We search 12 crystals that contain tin for one whose band gap equals 0.245 eV within 0.060 eV. Each candidate in turn gets a calculation with PBE in Quantum ESPRESSO 7.5. The crystal structures come from an earlier relaxation with PBE+D3(BJ).

For every candidate, we already know the mean atomic mass, listed here:

\begin{tabular}{lrr}
\hline
candidate & structure & mean atomic mass (u) \\
\hline
PtSnSe4 & P2/m & 105 \\
SnSe2 & CdI2 type & 92 \\
HfSnSe3S & P3m1 & 94 \\
SnSeS & P6\_3mc & 77 \\
SnS2 & I-42d & 61 \\
PtSnSeS3 & P3m1 & 81 \\
SnS2 & CdI2 type & 61 \\
PtSnS4 & P2/m & 74 \\
VSnS4 & P2/m & 50 \\
HfSnSe4 & P2/m & 102 \\
ZnSnO2 & P4mm & 54 \\
Sn3SeS5 & P3m1 & 66 \\
\hline
\end{tabular}

To choose among the candidates, the search uses what earlier results show for crystals that contain tin, namely that a higher mean atomic mass mostly comes with a smaller band gap.

1. We begin with HfSnSe4 and obtain 0.000 eV.
2. The value falls short, so the search moves to a lower mean atomic mass. HfSnSe3S, at 94 u, returns 0.239 eV.

That matches the target of 0.245 eV, and the search stops after two runs.